The target is a c-axis Drude plasma energy of 9.325 eV for Ag (hcp), with a tolerance of 0.007 eV. The setting varied is pressure. Each run is an r2SCAN calculation in the unnamed code. Calculations can be run at 0, 1.5, 3 and 4.5 GPa and at no other settings.

First run: 9.218 eV at 0 GPa. The first run sat at the edge of the available settings. It came out too low. Settings on only one side are left to try. The run with 3 GPa gives 9.323 eV. That is within the allowed distance from 9.325 eV. The search is complete.